To find which of 10 crystals of four elements reaches an effective electron mass of 0.40 mₑ (within 0.05 mₑ), candidates were run one by one with mBJ in VASP 6.6.1. Relaxation of the crystal structures had been carried out with r2SCAN beforehand.

Below are the candidates with their band gap, obtained in earlier calculations.

```
candidate,structure,band gap (eV)
Cs2NaAlF6,Fm-3m,10.34
ZrTiSn2O6,P4mm,1.52
AlGaIn4N6,Cm,1.68
Li2SbAsO6,R3,5.15
Cd3Hg3SeS5,P3m1,1.15
BaHfAl2O6,P4/mmm,3.35
HfSiGeO6,P2,7.29
AlGaInAs3,P3m1,1.03
Si4GeSnN8,Pm,3.98
AlGaIn2Sb4,P-4m2,0.72
```

As earlier results for crystals of four elements show, a larger band gap usually means a larger effective electron mass. Candidates are chosen with this in mind. A first calculation for AlGaInAs3 returns 0.10 mₑ. Since the result falls short, BaHfAl2O6 is chosen for its larger band gap of 3.35 eV. Result: 0.69 mₑ. From the last two results, a linear estimate calls for a band gap of roughly 2.21 eV. Next is AlGaIn4N6, with 1.68 eV, returning 0.18 mₑ. After three runs, the search ends without a candidate. The guiding rule and the data collected place the required band gap between 1.68 eV and 3.35 eV, and no remaining untried candidate lies there. Closest result: AlGaIn4N6, with 0.18 mₑ.